The task is to find which of 11 crystals that contain tantalum has a density of states near the Fermi level of 1.1 states/eV per atom, within 0.1 states/eV per atom. The density of states near the Fermi level is calculated for one candidate at a time with rev-vdW-DF2 in VASP.

Earlier calculations give the mean nearest-neighbour distance of each candidate, listed below.

| candidate | structure | mean nearest-neighbour distance (Å) |
|---|---|---|
| TaSn2Se4S2 | P3m1 | 2.6327 |
| TaB | rock salt | 2.2929 |
| ZrTaTeSe3 | P3m1 | 2.6918 |
| TaReSe2S2 | P3m1 | 2.4779 |
| TaMoTe2SeS | P3m1 | 2.6026 |
| TaSe2 | CdI2 type | 2.6058 |
| Ta5W | Cmmm | 2.8097 |
| TaSi3C4 | P3m1 | 1.9242 |
| TaMoS4 | Pm | 2.4310 |
| TaMoSe4 | Pm | 2.5632 |
| TaP | WC type | 2.5352 |

Earlier results for crystals that contain tantalum show that those with a larger mean nearest-neighbour distance mostly have a higher density of states near the Fermi level. The search uses this to choose the next candidate.

For TaP, the first candidate, the result is 0.1 states/eV per atom.

Too low. The next candidate, Ta5W, has a larger mean nearest-neighbour distance of 2.8097 Å and gives 1.1 states/eV per atom.

This crystal is the one that was looked for, and the search ends after two runs.